This search looks for the share of Sn replaced by Zr that brings the lattice parameter a of SrSnO3 (I4/mcm) to 5.7911 Å, with a tolerance of 0.0040 Å, using PBE calculations run in VASP 6.6.1. We were able to run the calculations at 0, 25, 50, 75 and 100 %, and at no other settings.

A first calculation at 0 % gives a value of 5.7424 Å. With the first run at the extreme setting and its value too low, there is no room to move outward. The search proceeds with 50 % and obtains 5.7906 Å. This lies within the tolerance, which completes the search.